Which of 9 crystals that contain oxygen has a minimum direct gap of 3.12 eV, to within 0.07 eV? To answer this, the minimum direct gap is calculated candidate by candidate with HSE12s, using the unnamed code.

The following table lists the mean atomic mass of each candidate, which is already known.

| candidate | structure | mean atomic mass (u) |
|---|---|---|
| Al4CN2O | I-42m | 20.5 |
| SrCd2O3 | Cmmm | 60.1 |
| AlGaCu2O4 | R-3m | 36.0 |
| AlGaAg2O4 | R-3m | 47.1 |
| GeO2 | rutile | 34.9 |
| SrZn2O3 | Cmmm | 44.4 |
| AlGaAu2O4 | R-3m | 69.3 |
| BaZn3O4 | Cmmm | 49.7 |
| Ga4CN2O | I-42m | 41.9 |

Among crystals that contain oxygen, a higher mean atomic mass has in earlier results mostly gone together with a smaller minimum direct gap. The search uses this to decide which candidate to try. The first candidate is SrZn2O3, for which the minimum direct gap comes out as 2.93 eV. Because the last result is too low, we move to AlGaCu2O4, whose mean atomic mass of 36.0 u is lower. The calculation yields 4.26 eV. From the last two results on a straight line, the target lies at about 43.2 u in mean atomic mass. The run on Ga4CN2O (41.9 u) gives 3.10 eV. The calculation for Ga4CN2O gives 3.10 eV, which is within the tolerance, so the search is complete after three runs.